## SrSb2O6 (P-31m): finding the biaxial strain in the (0001) plane that gives a target minimum direct gap

At which biaxial strain in the (0001) plane does the minimum direct gap of SrSb2O6 (P-31m) come to 3.11 eV, within 0.05 eV? This is determined here by calculations with PBE+D3(BJ), carried out in CP2K. Only the settings -1.5, 0, +1.5 and +3 % were available for the runs.

We start at 0 %, where the calculation yields 2.86 eV. As the result is too low and the direction of change is not yet known, we try -1.5 % next and obtain 3.14 eV. This meets the target of 3.11 eV within the tolerance, so the search stops after two runs.